Using PBEsol in GPAW, we look for the biaxial strain in the (110) plane at which the density of InAgS2 (I-42d) comes to 4.86 g/cm³, with a tolerance of 0.01 g/cm³. Only the settings 0, +1, +2 and +3 % are open to us for calculations.

The first run, at +1 %, gives 4.95 g/cm³.

So far the result is too high. We know that stretching a crystal usually lowers its density. This points to +3 %, which yields 4.87 g/cm³. The result falls within the tolerance, so no further run is needed.